At what biaxial strain in the (0001) plane does the mean nearest-neighbour distance of MgZnO2 (R3m) reach 1.9813 Å, within 0.0006 Å? Calculations with PBEsol in VASP 6.6.1 are used to answer this. The available settings are limited to 0, +0.8, +1.6 and +2.4 %.

A first calculation at 0 % gives 1.9721 Å.

So far the value is too low. The next setting, +1.6 %, is chosen on the side indicated by the fact that stretching a crystal usually moves its atoms apart, and it gives 1.9815 Å.

This run is within the tolerance, and the search concludes after two runs.